Out of 11 crystals that contain antimony we seek one whose band gap is 0.9 eV to within 0.1 eV, computing the band gap for one candidate at a time with TASK in GPAW. Lattice and atomic positions were taken from an earlier relaxation carried out with r2SCAN.

Known values of the mean atomic mass for the candidates are as follows.

| candidate | structure | mean atomic mass (u) |
|---|---|---|
| KMgSb | P4/nmm | 62 |
| Zn2Sn2SbAsP2 | P1 | 78 |
| NaLi2LaSb2 | P-3m1 | 70 |
| RbMgSb | P4/nmm | 77 |
| BSb | zinc blende | 66 |
| Zn2SiGeSb4 | I-4 | 90 |
| Al2SbAs | Pmn2_1 | 63 |
| LiBeSb | P6_3mc | 46 |
| K2Mg2SbP | P4mm | 47 |
| Na2Mg2SbP | P4mm | 41 |
| GaSb | zinc blende | 96 |

Earlier results for crystals that contain antimony show that those with a higher mean atomic mass mostly have a smaller band gap. This guides the choice of the next candidate. Candidate 1 is LiBeSb, giving 1.6 eV. The result lies above the target, which points to a higher mean atomic mass. The next candidate is Al2SbAs, with 63 u, and it gives 1.7 eV. With Al2SbAs the value moved away from the target, contrary to the rule of thumb. The mean atomic mass evidently does not decide everything, and the search goes on. Since the value is too high, the next crystal should have a higher mean atomic mass. The choice is Zn2Sn2SbAsP2, at 78 u, and it yields 1.0 eV. This crystal is the one that was looked for, so the search ends here.